We search 11 crystals of space group P-3m1 for a bulk modulus of 58 GPa, within 6 GPa, running PET-OMat-S in UPET 0.3.1 for one candidate at a time. The candidates and their volume per atom, as found in earlier calculations, are these:

```
candidate,volume per atom (Å³)
Ta2Mo,17.37
MnFeSe2,16.19
NbMnSb2,20.96
Ga2Pt9Sn,15.79
Cd3SeS2,21.78
LaAl2As2,22.89
Zr4In2BO,18.91
Lu2YCd3,25.30
Cu4AgS4,17.18
Rb3BrCl2,33.84
Ti2NbN3,10.08
```

For crystals of space group P-3m1, earlier results show that the bulk modulus is mostly lower where the volume per atom is larger. We let this guide the search.

Candidate one: Zr4In2BO. Result: 92 GPa. The last value is too high. A larger volume per atom points to Cd3SeS2, at 21.78 Å³, which gives 67 GPa. The linear estimate from the last two results points to a volume per atom near 22.81 Å³. The nearest remaining crystal is LaAl2As2 (22.89 Å³), which gives 63 GPa. This crystal meets the target, and the search ends after three runs.